### Pressure and the volume per atom of AlGaAu2S4 (I-4): locating a target value

The task is to find the pressure at which AlGaAu2S4 (I-4) has a volume per atom of 19.6 Å³. A deviation of 0.1 Å³ is allowed. Each run is a calculation with PET-MAD-S 1.6+D3(BJ), done in UPET 0.3.1. Calculations are available only at 0, 1.5, 3, 4.5 and 6 GPa.

The first run is at 3 GPa. It gives 19.9 Å³. The value so far is too high. We know that pressure lowers the volume per atom. So the next setting is 4.5 GPa, on the side this points to. It gives 19.6 Å³. The target of 19.6 Å³ is reached within the tolerance. The search ends after two runs.